Which of 15 crystals that contain bromine has a maximum zone-centre phonon frequency without LO shift of 132 cm⁻¹, within 10 cm⁻¹? Calculations with PBE in Quantum ESPRESSO are run for one candidate at a time. The mean atomic mass of each candidate needs no new calculation. It is given in the table below.

| candidate | structure | mean atomic mass (u) |
|---|---|---|
| CsBr | CsCl type | 106 |
| CuBr | zinc blende | 72 |
| Cs3BrCl2 | P-6m2 | 92 |
| PbIBr | P4/nmm | 138 |
| Cs2Au2Br3Cl3 | Fmm2 | 101 |
| RbBrO3 | R3m | 43 |
| BaBrCl | P4/nmm | 84 |
| Rb2TeBr6 | Fm-3m | 86 |
| KSrBr3 | P4/mbm | 73 |
| Tl3I2Br | P-6m2 | 158 |
| Cs2HBr | P4/mmm | 87 |
| GePbBr4 | C2/m | 100 |
| K2IBr | P4/mmm | 71 |
| CsCdBr3 | P6_3/mmc | 97 |
| Na4BrCl3 | I4/mmm | 35 |

Earlier results for crystals that contain bromine show that the mean atomic mass and the maximum zone-centre phonon frequency without LO shift mostly move in opposite directions. This trend guides the choice of candidates.

First, GePbBr4 is examined. Its maximum zone-centre phonon frequency without LO shift is 115 cm⁻¹. This result is too low. A crystal with a lower mean atomic mass is taken next. This is Cs3BrCl2, with a mean atomic mass of 92 u, and it gives 137 cm⁻¹. It meets the target of 132 cm⁻¹ within the tolerance. The search ends after two runs.